The mean nearest-neighbour distance of ZrHfN2 (P4/mmm) was calculated with VASP at the rSCAN level for several values of the pressure, until a value of 2.2558 Å was reached within 0.0010 Å. Runs can be performed only at the settings 0, 3, 6 and 9 GPa, and no intermediate values are accessible.

A value of 2.2707 Å resulted from the initial run at 0 GPa. The value obtained so far was too high. Since pressure usually brings the atoms closer together, the search moved to 6 GPa, which gave 2.2552 Å. The target of 2.2558 Å is thus met within the tolerance, and the search was concluded after two runs. Exactly 2.2558 Å would be reached at approximately 5.77 GPa, as estimated by interpolation between the runs.